The question here is at which biaxial strain in the (001) plane the volume per atom of Zr3HfO8 (Amm2) reaches 11.15 Å³, within 0.01 Å³. We answer it with PET-OMat-S+D3(BJ) calculations in UPET. Runs can be done at -1.5, -1, -0.5 and 0 %, but not at any setting in between or beyond.

Our starting point is 0 %, which gives 11.24 Å³.

The current result is too high. Given that stretching a crystal usually gives it more volume, the setting -1 % is the sensible next step, and it yields 11.06 Å³.

From a straight line through the two latest results, the target should be reached at about -0.50 %. Running at -0.5 %, the nearest option, gives 11.15 Å³.

This result is close enough, so no further runs are needed.